Using r2SCAN in VASP 6.6.1, I calculated the minimum direct gap for one candidate at a time, to find which of 16 crystals of space group R3m reaches 4.38 eV within 0.10 eV. For each candidate, the volume per atom has been calculated previously and is given in the following table.

| candidate | volume per atom (Å³) |
|---|---|
| Al5SbAs3P | 23.61 |
| KSe3Br | 35.29 |
| Ge3PbTe4 | 30.91 |
| Al2B3N5 | 7.69 |
| AlBPN | 11.46 |
| Al2GaInN4 | 11.91 |
| Al2B3As5 | 17.22 |
| Al7Sb3P4 | 24.11 |
| CdGeTeS | 25.44 |
| ScZnGaO4 | 11.35 |
| Ba3AsPO8 | 15.28 |
| Al4InSb5 | 30.62 |
| GaIn3P4 | 24.36 |
| ZnGaIn3CdO8 | 12.79 |
| YTaNi2Sn2 | 19.43 |
| ZnHg2PbS4 | 26.27 |

In earlier results for crystals of space group R3m, the volumes per atom and minimum direct gaps mostly move in opposite directions, a larger volume per atom going with a smaller minimum direct gap. I used this when choosing among the candidates.

Starting with Al2B3As5, I obtained a minimum direct gap of 0.84 eV. That is too low, so I took a crystal with a smaller volume per atom next: Al2B3N5, with a volume per atom of 7.69 Å³. It gave 4.41 eV. That result identifies the crystal I was looking for, and no further candidates were examined.